Which of these 10 crystals of space group P4mm reaches a mean nearest-neighbour distance of 2.51 Å, within 0.03 Å? We find out by running PBEsol in VASP on one candidate after another. Here are the candidates with their known mean atomic mass:

```
candidate   mean atomic mass (u)
InCoCu2                     75.2
Ti2SnPb3O9                  65.3
ZnAlPb                      99.9
CoPtRhRu                   114.5
NiBiO3                      63.1
TaAlCoPt                   115.5
InCuSn                      99.0
TaAlCu2                     83.8
TiTaCuRu                    98.4
VPbO3                       61.2
```

Among crystals of space group P4mm, a higher mean atomic mass mostly goes with a larger mean nearest-neighbour distance, according to earlier results. That helps us pick the next candidate. Starting with NiBiO3, we get 1.99 Å. The value is too low. Going to a higher mean atomic mass, the next candidate is InCuSn at 99.0 u, giving 2.88 Å. Going by a straight line through the last two points, a mean atomic mass of about 84.1 u should hit the target. The nearest candidate left is TaAlCu2 (83.8 u), giving 2.55 Å. Above the target, so we choose InCoCu2, whose mean atomic mass of 75.2 u is lower, and obtain 2.52 Å. Close enough to 2.51 Å. This crystal is the one we were after.